Locating a target minimum direct gap among crystals of space group Cm

The search concerns 9 crystals of space group Cm, of which one with a minimum direct gap of 4.561 eV (within 0.200 eV) is wanted. Each minimum direct gap is calculated separately with HSE06 in VASP 6.6.1. All calculations were performed on structures relaxed with r2SCAN. Values of the mean atomic mass are known for all candidates and are summarised below.

| candidate | mean atomic mass (u) |
|---|---|
| AlGa5Sb4As2 | 84.4 |
| AlGaIn2P4 | 56.3 |
| Sc2AlInN4 | 36.0 |
| CaMg3Se4 | 53.6 |
| GaAgHg2Se3S | 106.0 |
| BaSrSb2O6 | 56.4 |
| LaNb2AlO8 | 40.0 |
| ScGa3O6 | 35.0 |
| In8AsP7 | 75.6 |

Earlier results for crystals of space group Cm indicate that a higher mean atomic mass mostly comes with a smaller minimum direct gap, and the candidates are chosen with this in mind.

The first candidate is Sc2AlInN4, for which a minimum direct gap of 2.647 eV is obtained. This is too low, so a crystal with a lower mean atomic mass is taken next: ScGa3O6, with 35.0 u. It gives 4.562 eV. With this result, the search is concluded. This crystal meets the target.